Calculations with HSE06@PBE in GPAW determine the thickness of a film with (110) faces that brings the minimum direct gap of ZnO (P4_2/mnm) to 2.713 eV within 0.030 eV. Geometries come from a relaxation with r2SCAN. Calculations can be run at 5.9, 9.8, 13.7 and 17.6 Å and at no other settings.

At 5.9 Å: 3.248 eV.

The first run used the extreme setting, and its value was too high, so only settings on one side remain. Next is 13.7 Å, giving 2.709 eV. That matches 2.713 eV within tolerance, and the search stops here, after two runs.